# Share of Fe replaced by Ni and the maximum atomic spin moment of Fe3Ge (P6_3/mmc): locating a target value

Exercise: at which share of Fe replaced by Ni does the maximum atomic spin moment of Fe3Ge (P6_3/mmc) reach 2.34 μB, within 0.01 μB? We answer this with calculations using WC in SIESTA 5.4.2. Before these calculations, the structures had been relaxed with r2SCAN. Only the following settings can be computed: 0, 5.56, 8.33 and 16.67 %.

At 8.33 %, the first calculation gives 2.36 μB. We are too high, but one run cannot show the way. The next run is at 5.56 %. It gives 2.34 μB. This is within the tolerance, so the search ends.